Among 13 crystals that contain yttrium, the question is which has a mean nearest-neighbour distance of 2.339 Å, within 0.030 Å. To answer it, candidates are calculated in turn with PET-OMat-S in UPET.

Before the search begins, the mean atomic mass is already available for every candidate, as shown below.

| candidate | mean atomic mass (u) |
|---|---|
| Y2Ti2O7 (Fd-3m) | 35.0 |
| Y4Mg2Ni2CuAg (Amm2) | 69.3 |
| YAlIn2N4 (Cmmm) | 50.2 |
| Li2YB2C (I4/mmm) | 22.7 |
| YAlInN3 (I4mm) | 45.5 |
| Y2GaBN4 (Cm) | 39.3 |
| Y2SO2 (P-3m1) | 48.4 |
| Y2ScBN4 (Pmm2) | 36.2 |
| KYBr2Cl2 (R3m) | 59.8 |
| YNi2 (cubic Laves) | 68.8 |
| YAlN2 (P-6m2) | 36.0 |
| YSc3InN5 (Cm) | 40.9 |
| YScIn2N4 (Fmmm) | 52.4 |

Earlier data on crystals that contain yttrium show a tendency that helps here. Those with a higher mean atomic mass mostly also have a larger mean nearest-neighbour distance, and the next candidate is chosen accordingly.

We begin with YAlInN3. Its mean nearest-neighbour distance comes out as 2.095 Å. The result falls short, and the next choice is YScIn2N4, whose mean atomic mass of 52.4 u is higher. It yields 2.322 Å. The search ends with this crystal, after two runs.